### Which of the crystals of space group P2_1/c has the wanted band gap

Which of 14 crystals of space group P2_1/c has a band gap of 7.624 eV, within 0.200 eV? The band gap is calculated with HSE06@PBE in GPAW 26.7.0, one candidate at a time. Structure relaxation was done separately, with PBEsol. The mean atomic mass is known for every candidate. It is given below:

```
candidate,mean atomic mass (u)
BaGa2As2,85
RbHSO4,26
SrLa2ZrO6,55
AgP2,57
ZnCdSe4,82
BaLa2ZrO6,60
GeTe2O6,47
Zn3P2O8,30
HfSnO4,60
IrAs2,114
Bi2O3,93
LiZnN,29
TaNO,70
K2SnCl6,46
```

Among crystals of space group P2_1/c, those with a higher mean atomic mass mostly have a smaller band gap. We use this trend to choose the next candidate. We start with BaGa2As2, which gives 1.766 eV. The result is below the target, so we pick a crystal with a lower mean atomic mass. This is RbHSO4, with 26 u. It yields 7.539 eV. That is within the tolerance. The answer is RbHSO4, with 7.539 eV.